**Crystals of three elements: finding a crystal by its Young's modulus**

Task: pick out, from 16 crystals of three elements, one with a Young's modulus of 105.3 GPa (within 9.0 GPa). The Young's modulus comes from SevenNet-l3i5 runs in SevenNet 0.13.0, one crystal per run.

The table shows the mean nearest-neighbour distance for every candidate, taken from earlier calculations.

| candidate | structure | mean nearest-neighbour distance (Å) |
|---|---|---|
| Mg2InN | R-3m | 2.44 |
| Ti2AlRu | P4/mmm | 2.69 |
| ScIn3O6 | R3 | 2.13 |
| NbSiC2 | P-4m2 | 1.96 |
| Zr3CN2 | C2/m | 2.31 |
| Zr2MoN3 | P-3m1 | 2.25 |
| CoPdGe | P-62m | 2.43 |
| In2TeO2 | I4/mmm | 2.43 |
| Ni2SiGe | Pmc2_1 | 2.32 |
| KNa2Te3 | P-62m | 3.20 |
| InCuSn | P3m1 | 2.76 |
| CdPtPb | P-42m | 2.88 |
| W3Si5Ge | Cm | 2.62 |
| MgAl2Se4 | spinel | 2.57 |
| CrAl10W | P312 | 2.72 |
| LiMg2Au | R-3m | 2.75 |

We use a rule from earlier results for crystals of three elements. A larger mean nearest-neighbour distance usually comes with a lower Young's modulus. This guides the choice.

The first candidate is Zr3CN2. Its Young's modulus comes out at 320.2 GPa. The result is above the target. We move to KNa2Te3, with a larger mean nearest-neighbour distance of 3.20 Å. Its result is 17.0 GPa. The last two results, joined by a straight line, point to a mean nearest-neighbour distance of roughly 2.94 Å. Next: CdPtPb (2.88 Å), result 38.6 GPa. A smaller mean nearest-neighbour distance should bring the value up. So we try W3Si5Ge, at 2.62 Å. The result is 250.9 GPa. A straight line through the last two results puts the target at a mean nearest-neighbour distance of about 2.80 Å. Of the candidates left, InCuSn comes nearest, at 2.76 Å, and it gave 15.1 GPa. Drawing a straight line through the last two results suggests a mean nearest-neighbour distance of about 2.71 Å. Next is CrAl10W, which comes nearest with 2.72 Å. It returns 103.5 GPa. The search ends here. This crystal is the one.